A screen of films with (110) faces by electron affinity

The runs below search 10 films with (110) faces for one whose electron affinity is 3.05 eV, allowing 0.08 eV either way. Each run covers one candidate and uses r2SCAN in VASP. Before these calculations, all structures were relaxed with a different method, PBEsol.

Listed below is the band gap for each candidate, known from calculations carried out earlier.

| candidate | crystal structure | film | band gap (eV) |
|---|---|---|---|
| InP(110) | zinc blende | 10.4 Å | 1.316 |
| SrCaPBr(110) | – | 9 Å, Ca at the surface | 0.885 |
| AlN(110) | zinc blende | 18.6 Å | 3.320 |
| CdTe(110) | zinc blende | 13.8 Å | 1.734 |
| Zr3Sn3Te2S10(110) | – | 8 Å, Te at the surface | 0.498 |
| CdGeP2(110) | I-42d | 10.1 Å | 1.102 |
| GaAgSe2(110) | I-42d | 8.4 Å | 1.758 |
| Zn2SO(110) | P4/mmm | 9.5 Å | 1.072 |
| ZnO(110) | zinc blende | 9.7 Å | 1.548 |
| B4As3N(110) | – | 14 Å, N at the surface | 0.166 |

Within films with (110) faces, previous results show an opposite trend between the two properties: as the band gap increases, the electron affinity mostly decreases. The next candidate is chosen with this in mind.

The search starts with ZnO(110), whose electron affinity turns out to be 4.65 eV. That is above the target. The next candidate therefore has a larger band gap: AlN(110), at 3.320 eV, which gives 2.57 eV. That is below the target. The next candidate therefore has a smaller band gap: GaAgSe2(110), at 1.758 eV, which gives 4.14 eV. The closest result in this search was 2.57 eV, for AlN(110). According to the results and the rule used to choose candidates, the wanted crystal would need a band gap between 1.758 eV and 3.320 eV. Among the candidates not yet tried, none lies in that range, so the search closes without a match.